Using PBEsol in the unnamed plane-wave code, I calculate the work function of one candidate at a time, looking among 9 films that contain zirconium for a value of 4.3 eV within 0.1 eV. Earlier calculations give the mean nearest-neighbour distance of each candidate:

| candidate | crystal structure | film | mean nearest-neighbour distance (Å) |
|---|---|---|---|
| Zr4CrN5(010) | Immm | 9.0 Å | 2.16 |
| ZrTi2N2O(110) | I4mm | 10.9 Å | 2.09 |
| ZrPtSi2(100) | Pmn2_1 | 4.1 Å | 2.50 |
| Zr2Ag(001) | – | 12 Å, Zr at the surface | 2.96 |
| ZrRu(110) | CsCl type | 9.1 Å | 2.72 |
| Zr4SeS3(10-10) | – | 12 Å, Se at the surface | 2.57 |
| Zr2Fe(101) | I4/mcm | 6.3 Å | 2.48 |
| Zr13Sn2O10(10-11) | – | 12 Å, Sn at the surface | 2.18 |
| Zr2CN(10-10) | R-3m | 5.6 Å | 2.10 |

For films that contain zirconium, earlier results show mean nearest-neighbour distance and work function mostly rising together: a larger mean nearest-neighbour distance usually means a larger work function. I pick candidates accordingly.

My first run is for Zr4SeS3(10-10). The work function is 3.9 eV. Below the target, so the next candidate should have a larger mean nearest-neighbour distance. ZrRu(110), at 2.72 Å, gives 4.3 eV. This crystal meets the target, which ends the search after two runs.